**Finding the pressure that gives Li2S (antifluorite) a target phonon-limited electron mobility at 300 K**

The question is which pressure gives Li2S (antifluorite) a phonon-limited electron mobility at 300 K of 225.9 cm²/(V s), within 10.0 cm²/(V s). Runs at several settings with PBEsol in Quantum ESPRESSO answer it. The mobility also draws on other calculations: HSE06 bands from VASP, and GGA electron–phonon couplings from Quantum ESPRESSO. For reference, the available settings are 0, 3, 6 and 12 GPa, and no others.

The first run, at 0 GPa, gives 132.9 cm²/(V s).

Since the first run already used the outermost setting and fell short, only one side of the range is left to try. With 6 GPa, the value comes out at 222.8 cm²/(V s).

This falls within the tolerance, so the search is complete.